## Screening crystals of space group P4/mmm for a target formation energy

Which of 11 crystals of space group P4/mmm has a formation energy of −1.95 eV/atom, to within 0.10 eV/atom? The formation energy is calculated with PBEsol in GPAW 26.7.0, one candidate at a time.

We begin with the mean nearest-neighbour distance of each candidate, known from previous calculations and set out below.

```
candidate   mean nearest-neighbour distance (Å)
GaInTe2                                  2.9808
Sr2NbRuO6                                2.1119
Ba3Fe2SO5                                2.2821
Fe2CoPt                                  2.5565
Ba3Fe2TeO5                               2.3145
Fe3Co2Pd                                 2.4624
KCu4S3                                   2.4275
BaHfAl2O6                                1.9973
ZnSiP2                                   2.6180
NaLiCl2                                  2.6827
LiCuCl2                                  2.7402
```

We are guided by earlier results for crystals of space group P4/mmm: within this group, a larger mean nearest-neighbour distance mostly goes with a higher formation energy.

We begin with LiCuCl2, and its formation energy is found to be −0.79 eV/atom. To bring the value down, we move to Fe3Co2Pd, whose mean nearest-neighbour distance of 2.4624 Å is smaller. Its result is −0.01 eV/atom. Contrary to the rule of thumb, Fe3Co2Pd takes us further from the target. Clearly the mean nearest-neighbour distance does not settle the matter alone, and we continue. Since the value is too high, we choose BaHfAl2O6, with a smaller mean nearest-neighbour distance of 1.9973 Å, and obtain −2.92 eV/atom. Drawing a straight line through the two most recent results, we expect the target near a mean nearest-neighbour distance of 2.1523 Å. The closest remaining candidate is Sr2NbRuO6, at 2.1119 Å, which yields −2.49 eV/atom. From a linear estimate, a mean nearest-neighbour distance of about 2.2558 Å should hit the target. Of the remaining crystals, Ba3Fe2SO5 is closest at 2.2821 Å, and its result is −1.99 eV/atom. So this is the crystal we were seeking, and no further candidates need be examined.